The task is to pick, from 9 crystals that contain chlorine, a crystal whose band gap is 4.241 eV, give or take 0.200 eV. Each candidate is calculated in turn with PBE, using GPAW 26.7.0. The table below lists the mean nearest-neighbour distance of each candidate, known from earlier calculations.

```
candidate            mean nearest-neighbour distance (Å)
Li4I3Cl (Pm-3m)                                    2.929
TaClO2 (P4/mmm)                                    2.084
BaSrCl2F2 (R-3m)                                   2.819
Cs2Au2Br3Cl3 (Fmm2)                                2.720
Li3AgBrCl3 (I4mm)                                  2.520
Ag2ClF (R-3m)                                      2.601
FeCoCl2F2 (Cmmm)                                   2.177
Sr2Bi2BrClO4 (Amm2)                                2.506
Ti4HCl (P2/m)                                      2.253
```

Earlier results for crystals that contain chlorine show that those with a larger mean nearest-neighbour distance mostly have a larger band gap as well. We can use this to guide our choice among the candidates.

First we take BaSrCl2F2, for which the band gap is 3.915 eV. Since the value is too low, a crystal with a larger mean nearest-neighbour distance is chosen next. This is Li4I3Cl, with 2.929 Å, and it gives 4.322 eV. This falls within the tolerance, so the search is complete after two runs, and this crystal is our answer.